Which of 13 crystals that contain zirconium has a minimum direct gap of 1.530 eV, within 0.100 eV? The minimum direct gap is calculated for one candidate at a time with PBEsol in GPAW.

For each candidate, the mean nearest-neighbour distance has already been calculated. The values are as follows.

```
candidate   structure  mean nearest-neighbour distance (Å)
Zr2HfSiO8       I-42m                                1.888
ZrHf2TiO8       P-4m2                                2.029
ZrHf3O8         I-42m                                2.070
KScZr2O6         Amm2                                2.082
ZrHf2GeO8        P2/m                                2.003
ZrSn3S8          R-3m                                2.568
KLaZr2O6        I-42m                                2.188
Zr3Sn3N8         R-3m                                2.105
Zr2SN2          P-3m1                                2.253
ZrHfPb2O6      P4/mmm                                2.235
Zr3SiO8          P2/m                                1.955
ZrHfO4           Pmmn                                2.072
BaCaZrHfO6        I-4                                2.187
```

Among crystals that contain zirconium, a larger mean nearest-neighbour distance has mostly gone with a smaller minimum direct gap in earlier results, and the choice is guided by this.

Starting with KLaZr2O6, one obtains 3.713 eV. The value lies above the target, so ZrSn3S8, whose mean nearest-neighbour distance of 2.568 Å is larger, is calculated next, giving 0.651 eV. The value lies below the target, so Zr2SN2, whose mean nearest-neighbour distance of 2.253 Å is smaller, is calculated next, giving 1.550 eV. That result is within the tolerance, and this crystal is therefore the one sought.